Goal of this workflow: among 10 crystals of two elements, find one whose maximum zone-centre phonon frequency without LO shift is within 30 cm⁻¹ of 639 cm⁻¹. The candidates are calculated one at a time in the unnamed plane-wave code at the PBE+D3(BJ)-ATM level. For reference, the candidates and their mean nearest-neighbour distances from earlier calculations are:

<table>
<tr><th>candidate</th><th>mean nearest-neighbour distance (Å)</th></tr>
<tr><td>AlN (zinc blende)</td><td>1.895</td></tr>
<tr><td>AlAu2 (I4/mmm)</td><td>2.728</td></tr>
<tr><td>Sb2O3 (P-3m1)</td><td>2.273</td></tr>
<tr><td>La2O3 (P-3m1)</td><td>2.432</td></tr>
<tr><td>GaN (P6_3/mmc)</td><td>1.916</td></tr>
<tr><td>BN (wurtzite)</td><td>1.561</td></tr>
<tr><td>SiO2 (P3_121)</td><td>1.624</td></tr>
<tr><td>TiN (rock salt)</td><td>2.107</td></tr>
<tr><td>GeO2 (rutile)</td><td>1.895</td></tr>
<tr><td>GaN (zinc blende)</td><td>1.958</td></tr>
</table>

The search draws on a trend seen in earlier results for crystals of two elements: a larger mean nearest-neighbour distance mostly comes with a lower maximum zone-centre phonon frequency without LO shift.

1. We start with Sb2O3, which gives 435 cm⁻¹.
2. We need to go up, so we try GaN (zinc blende), whose mean nearest-neighbour distance of 1.958 Å is smaller. The calculation gives 530 cm⁻¹.
3. The last two results, joined by a straight line, point to a mean nearest-neighbour distance near 1.597 Å. Running SiO2, whose mean nearest-neighbour distance of 1.624 Å is the nearest among those left, gives 1121 cm⁻¹.
4. The result is above the target. Next is GaN (P6_3/mmc), whose mean nearest-neighbour distance is larger at 1.916 Å, and it comes out at 647 cm⁻¹.

The result lies within the tolerance, which makes this crystal the answer.